The question is at what share of Al replaced by Zn the lattice parameter a of LiAl (Fd-3m) equals 6.324 Å, give or take 0.003 Å. Each run is an r2SCAN calculation in VASP 6.6.1. The choice is limited to 0, 3.12, 6.25 and 12.5 %. Settings in between can't be run.

The search begins at 6.25 %, with a result of 6.302 Å.

That is too low. One run alone does not tell which way to go, so the next is at 12.5 %. It gives 6.285 Å.

That step made things worse. Going the other way, to 3.12 %, gives 6.315 Å.

A linear estimate from the last two points puts the target near 0.3 %. We run the closest available setting, 0 %, and get 6.329 Å.

No setting meets the target. 0 % and 3.12 % are neighbours, and 6.324 Å lies between their results, but neither is within the tolerance. The closest is 0 %, at 6.329 Å. A straight line between the two reaches 6.324 Å at about 1.1 %.